For RbFeTe2 (C2/c), the biaxial strain in the (100) plane is varied until the calculated mean nearest-neighbour distance equals 2.8429 Å within 0.0008 Å. All runs use PBE in VASP 6.6.1. Calculations are available only at the following settings: -1.5, -0.75, 0, +0.75 and +1.5 %.

At 0 %, the initial run gives 2.8467 Å.

At this stage the result is too high. It is known that stretching a crystal usually moves its atoms apart. The search therefore moves to -0.75 %, where the value is 2.8427 Å.

The result is close enough to the target, and the search stops after two runs.